Finding the right biaxial strain in the (001) plane for a target band gap of Ta2O5 (Cmmm)

Using PBE in VASP, we search for the biaxial strain in the (001) plane that gives Ta2O5 (Cmmm) a band gap of 2.09 eV, within a tolerance of 0.01 eV. Keep in mind that the runs are limited to 0, +1.5, +3 and +4.5 %.

We start at +1.5 % and get 2.13 eV. This lies above the target. To see which way the value moves, we run at +4.5 % as well and get 2.05 eV.

Drawing a straight line through the last two results, we expect the target at about +3.0 %. At +3 %, the nearest setting we can use, the result is 2.09 eV. This lands close enough to 2.09 eV, and we stop.